Screening crystals of space group R3 for a target Debye temperature

The question is which of 11 crystals of space group R3 reaches a Debye temperature of 209 K, with a tolerance of 10 K. Candidates are calculated individually with SevenNet-0 in SevenNet.

The following values of the mean nearest-neighbour distance come from earlier calculations on the candidates.

```
candidate	mean nearest-neighbour distance (Å)
ZnPdPb2O6	2.1135
ScFeBi2O6	2.0921
KNaBi2O6	2.2245
Al3BiO6	1.9343
Mg2SiGeSe6	2.5259
LiHf2InO6	2.0602
Ba3CaMg2B3O9F3	1.7768
Li2NbVO6	1.8798
In3SbO6	2.1779
Zr3Ge3N8	1.9162
Sc3InO6	2.0903
```

The candidates are crystals of space group R3. For such crystals of space group R3, earlier results link a larger mean nearest-neighbour distance with a lower Debye temperature in most cases. The choice relies on this link.

Starting with KNaBi2O6, the result is 254 K.

The value exceeds the target, so the search moves to a larger mean nearest-neighbour distance. Mg2SiGeSe6, at 2.5259 Å, gives 205 K.

At 205 K, Mg2SiGeSe6 reaches the target. In total, two runs were needed.